This search looks for a crystal with an electron affinity of 2.884 eV, within 0.060 eV, among 12 films with (010) faces. Each candidate in turn gets a PBE0@PBE calculation in GPAW 26.7.0. A relaxation with r2SCAN precedes these calculations and supplies the crystal structures.

Earlier calculations give the band gap of each candidate, as listed below.

\begin{tabular}{lrrr}
\hline
candidate & crystal structure & film & band gap (eV) \\
\hline
Zn2BeSeS2(010) & Imm2 & 11.1 Å & 4.423 \\
Al4GaSb5(010) & Imm2 & 10.9 Å & 1.823 \\
Nb2O5(010) & Pmmn & 19.3 Å & 3.887 \\
BiSI(010) & Pnma & 4.2 Å & 3.736 \\
Al4As3P(010) & Cm & 6.0 Å & 2.487 \\
Lu2Se3(010) & Immm & 8.3 Å & 3.153 \\
Al2GaInSbAs3(010) & Cm & 8.3 Å & 2.314 \\
AlIn2AsP2(010) & Cm & 10.3 Å & 2.353 \\
HgP4(010) & P2\_1/c & 7.8 Å & 1.677 \\
CaCd2C3N6(010) & C2/m & 10.7 Å & 4.460 \\
AlGaInAs3(010) & Imm2 & 10.3 Å & 2.060 \\
Al2SiGeO7(010) & Cm & 11.8 Å & 5.590 \\
\hline
\end{tabular}

The search draws on earlier results for films with (010) faces, which show that a larger band gap mostly comes with a smaller electron affinity.

The first candidate is CaCd2C3N6(010), with an electron affinity of 2.036 eV. This is too low, so the next candidate has a smaller band gap: Al4As3P(010), at 2.487 eV. It gives 3.857 eV. A linear estimate from the last two results points to a band gap near 3.541 eV. The closest remaining candidate is BiSI(010), at 3.736 eV, and it yields 3.541 eV. Since the value is too high, the next choice is Zn2BeSeS2(010), with a larger band gap of 4.423 eV. The calculation returns 2.476 eV. From a straight line through the two latest points, the target lies at a band gap of about 4.160 eV. Among the rest, Nb2O5(010) with 3.887 eV is closest. It returns 3.509 eV. Based on the completed runs and the rule that guides the search, the wanted crystal should show band gap between 3.887 eV and 4.423 eV. None of the untried candidates lies in that window, so the search closes here. The nearest value belongs to Zn2BeSeS2(010), which gives 2.476 eV.